The task is to pick out, from 16 crystals that contain oxygen, one that has a mean nearest-neighbour distance of 2.607 Å within 0.030 Å. We calculate the mean nearest-neighbour distance for a single candidate at a time with vdW-DF-cx, run in SIESTA.

To guide the search, we use the mean atomic mass, which is already known for every candidate and is listed in the following table.

| candidate | mean atomic mass (u) |
|---|---|
| CoO2 (CdI2 type) | 30.31 |
| AlInO3 (I4/mcm) | 37.96 |
| NaNbO3 (R3c) | 32.78 |
| InBrO (Pmmn) | 70.24 |
| PbO (rock salt) | 111.60 |
| MgSnO2 (P2_1/m) | 43.75 |
| Mg5Zn2O7 (Immm) | 26.02 |
| ZrHfSe2O2 (Pmm2) | 76.61 |
| Ba2LaRuO6 (R-3) | 61.06 |
| Cu4SiGeO8 (I-4m2) | 34.49 |
| CaH12Br2O6 (P321) | 14.67 |
| HfO2 (P4_2/nmc) | 70.16 |
| Sc2SiGeO7 (Cm) | 27.51 |
| HfMnBr2O2 (Pmm2) | 70.87 |
| Ba3PbO (Pm-3m) | 127.04 |
| LaLuO3 (I4/mcm) | 72.38 |

We can let earlier results guide the search. Among crystals that contain oxygen, those with a higher mean atomic mass have mostly also shown a larger mean nearest-neighbour distance.

A first calculation for Ba2LaRuO6 gives 2.163 Å. That falls short of the target, so we move to a higher mean atomic mass and calculate PbO (111.60 u). The result is 2.612 Å. That is close enough to 2.607 Å, which makes this crystal the one we wanted. We needed two runs to find it.